To determine the share of Zn replaced by Mg that gives ZnO (wurtzite) a density of 5.44 g/cm³ (within 0.10 g/cm³), I performed calculations with PBE in Quantum ESPRESSO. Calculations are available only at the following settings: 0, 25, 50, 75 and 100 %.

The run at 25 %, with which I began, gives 4.79 g/cm³. The value is below the target, and a single run does not show which way to go. A second calculation at 0 % gives 5.47 g/cm³. That is close enough to 5.44 g/cm³, and the search is complete.